At what biaxial strain in the (100) plane does the minimum optical phonon frequency of Ca2SiO4 (I4/mmm) come to 184.3 cm⁻¹, within 0.5 cm⁻¹? This is settled by calculations with PET-OMat-S in UPET. No settings other than -1, 0, +1 and +2 % were accessible to the calculations.

The search starts at 0 %, which gives 194.0 cm⁻¹. This is too high, and a single run does not show which way to go, so a second run is made at +2 %. It gives 184.0 cm⁻¹. This falls within the tolerance, which concludes the search.